Target: an ionisation energy of 5.43 eV for SiGe (R-3m), within 0.02 eV. Variable: thickness of a hydrogen-capped film with (10-10) faces. Method: r2SCAN in the unnamed code. A relaxation with PBE preceded these calculations. The calculations can be done at 3.4, 4.6, 5.7 and 6.9 Å and at no other setting.

First run: 4.6 Å, giving 5.27 eV. The result is below the target. To find the direction, a second run is made at 6.9 Å. Result: 5.03 eV. The step went the wrong way. At 3.4 Å, on the opposite side, the value is 5.43 eV. The target was 5.43 eV. This result is within the tolerance, so the search ends.